Choice of biaxial strain in the (0001) plane for a target mean nearest-neighbour distance in MoSiC2 (P6_3mc)

The biaxial strain in the (0001) plane at which the mean nearest-neighbour distance of MoSiC2 (P6_3mc) equals 1.949 Å, to within 0.002 Å, is found by calculations in VASP 6.6.1 with PW91. Only the following settings are available for calculation: -2, -1, 0, +1 and +2 %.

The search begins at 0 %, where the value is 1.938 Å. The value so far is too low. Since stretching a crystal usually moves its atoms apart, the next run uses +1 %. It gives 1.948 Å. The result lies within the tolerance, and the search stops here, after two runs.